## Candidates from films that contain cobalt for a required density of states near the Fermi level

Aim: among 11 films that contain cobalt, find one with a density of states near the Fermi level of 0.99 states/eV per atom (tolerance 0.02 states/eV per atom). Each candidate is calculated in turn with PBE, using VASP 6.6.1. Mean nearest-neighbour distance for each candidate, from earlier calculations:

| candidate | crystal structure | film | mean nearest-neighbour distance (Å) |
|---|---|---|---|
| CoSn2(101) | I4/mcm | 4.2 Å | 2.63 |
| Fe2CoNi(110) | P4/mmm | 8.2 Å | 2.41 |
| CoNi2Si6(10-10) | P-3m1 | 6.6 Å | 2.30 |
| CoNi4Si10(001) | C2/m | 8.1 Å | 2.32 |
| Co2PBr(11-20) | P-6m2 | 6.5 Å | 2.22 |
| Ti2Al3Co5Cu5(100) | – | 7 Å, Ti at the surface | 2.42 |
| Co2IrRuSi4(001) | – | 9 Å, Ru at the surface | 2.34 |
| Co2Pd(11-20) | CdI2 type | 5.3 Å | 2.42 |
| Fe3Co2Ni(010) | Cmmm | 11.7 Å | 2.43 |
| AlGaCoRu(110) | P4mm | 4.2 Å | 2.47 |
| Fe2CoNiB2(110) | Fmm2 | 7.2 Å | 2.04 |

Within films that contain cobalt, earlier results suggest that a larger mean nearest-neighbour distance mostly means a higher density of states near the Fermi level. Candidates picked with that in mind. The first crystal calculated is Fe2CoNi(110), giving 0.80 states/eV per atom. Since the last result is too low, tried AlGaCoRu(110) (a larger mean nearest-neighbour distance, 2.47 Å) and got 1.55 states/eV per atom. Linear estimate from the last two results: target near a mean nearest-neighbour distance of 2.43 Å. Closest remaining candidate is Fe3Co2Ni(010) (2.43 Å). Result: 0.99 states/eV per atom. Match found: this is the crystal that was looked for. Search closed.